Which of 9 crystals of three elements has a density of 1.88 g/cm³, within 0.10 g/cm³? To answer this, the density of one candidate after another is calculated with HSE06 in VASP 6.6.1. Each candidate's mean atomic mass, which is already available, is given in the table below.

| candidate | mean atomic mass (u) |
|---|---|
| BaTiO3 (P4mm) | 46.64 |
| Ga3Sb2As5 (Imm2) | 82.73 |
| BaSrPb4 (P2/m) | 175.62 |
| HfGeO3 (cubic perovskite) | 59.82 |
| Sn2SO3 (R-3m) | 52.91 |
| GaAlAs2 (P3m1) | 61.64 |
| MgCN2 (I-42d) | 16.08 |
| ZnCdSe2 (P3m1) | 83.93 |
| TlPbBr3 (Pnma) | 130.26 |

The search is guided by a trend seen in earlier results for crystals of three elements, where a higher mean atomic mass mostly comes with a higher density. The first calculation, for Ga3Sb2As5, yields a density of 4.92 g/cm³. The value is above the target. The next candidate therefore has a lower mean atomic mass: MgCN2, at 16.08 u, gives 1.90 g/cm³. This is the crystal the search was looking for, so no further candidates need to be checked.